### The share of N replaced by C that gives Ta2N (P-31m) a chosen mean nearest-neighbour distance

Calculations with PBE, run in ABINIT 10.8.3, were used to find the share of N replaced by C that brings the mean nearest-neighbour distance of Ta2N (P-31m) to 2.177 Å, allowing a deviation of 0.001 Å. Calculations for this entry are available only at 0, 33.3, 66.7 and 100 %.

The opening run is made at 100 % and comes out at 2.186 Å. Too high at the extreme setting, so the next run moves inward. At 66.7 % the result is 2.176 Å. The result lies within the allowed deviation from the target, so the search ends after two runs.